**Finding the pressure that gives Rh (fcc) a wanted Fermi velocity**

At which pressure does the Fermi velocity of Rh (fcc) reach 6.2 ×10⁵ m/s, within 0.1 ×10⁵ m/s? To answer this, calculations with PBEsol in VASP are run at several settings. For this question we are restricted to runs at 0, 5, 10, 15 and 20 GPa.

The search opens with a run at 15 GPa, and the result is 6.6 ×10⁵ m/s. Because the value exceeds the target and one point alone does not reveal the trend, we add a run at 20 GPa, which yields 6.7 ×10⁵ m/s.

Drawing a straight line through the two latest results, we expect the target near −5.0 GPa. We therefore run at 0 GPa, the closest setting available, and obtain 6.2 ×10⁵ m/s. Since this is within the tolerance, no further runs are needed, and the search ends after three runs.

The runs described above are gathered in the table that follows, arranged in the order in which they were performed.

| pressure (GPa) | mean Fermi velocity (×10⁵ m/s) |
|---|---|
| 15 | 6.6 |
| 20 | 6.7 |
| 0 | 6.2 |